To pin down the strain along [0001] under uniaxial stress at which BaTiFe2O6 (R3) had a volume per atom of 11.934 Å³, within 0.010 Å³, a series of rigid-ion Morse runs was made in LAMMPS. Only a fixed set of settings was available for the simulations: -1, 0, +1 and +2 %.

At 0 %, the starting point, the result was 11.870 Å³. The value so far was too low. Since stretching a crystal usually gives it more volume, the next run used +1 %, which gave 11.938 Å³. That was close enough to 11.934 Å³, and the search ended after two runs.